Task: among 13 crystals that contain nickel, find one whose mean nearest-neighbour distance is 2.3895 Å, within 0.0100 Å. The mean nearest-neighbour distance comes from PBEsol calculations in VASP 6.6.1, done one at a time. The mean atomic mass is already known for every candidate:

```
candidate,structure,mean atomic mass (u)
In2NiAg3,Pm,102.0
ZrNiF6,Fm-3m,33.0
Al2CoNi4Si3,Amm2,43.2
NiPd3Pt2Si3,Amm2,94.7
Al2Ni2Ag,R-3m,55.8
TiAl8Ni3,C222,36.7
Al9CoNi5,R3,39.7
NiPd2Sb4,Cm,108.4
TiNiSi2,Pmmn,40.7
CoNi2Pd,Pmm2,70.7
Fe2Ni2Pt3Rh,Cmmm,114.7
Cs2Ni3P2I2,Fmm2,84.2
TiNiCu2,F-43m,58.4
```

The search relies on a trend seen in earlier results for crystals that contain nickel. Those with a higher mean atomic mass mostly have a larger mean nearest-neighbour distance.

1. The first candidate is TiNiSi2. Its mean nearest-neighbour distance comes out as 2.3702 Å.
2. Too low. The search moves to a higher mean atomic mass and takes Al2CoNi4Si3 (43.2 u). Its result is 2.3943 Å.

This crystal meets the target, which ends the search after two runs.